Our question concerns SiSn (I-4m2): what pressure brings its lattice parameter a to 5.1911 Å, give or take 0.0050 Å? To find out, we run PBEsol calculations in GPAW 26.7.0. For this task, the runs have been set up at 0, 1.5, 3 and 6 GPa and at no other settings.

Our first run is at 0 GPa, and it comes out at 5.2993 Å. Since the value is too high and pressure usually shortens the lattice parameters, there is no need to test settings on the other side. The next run, at 1.5 GPa, produces 5.2693 Å. A linear estimate from the last two runs puts the target at roughly 5.4 GPa. The nearest setting available is 6 GPa, which gives 5.1917 Å. This result is within the tolerance, which completes the search.

Here are all the runs from this section, listed in the order they were carried out.

```
pressure (GPa)   a (Å)
0               5.2993
1.5             5.2693
6               5.1917
```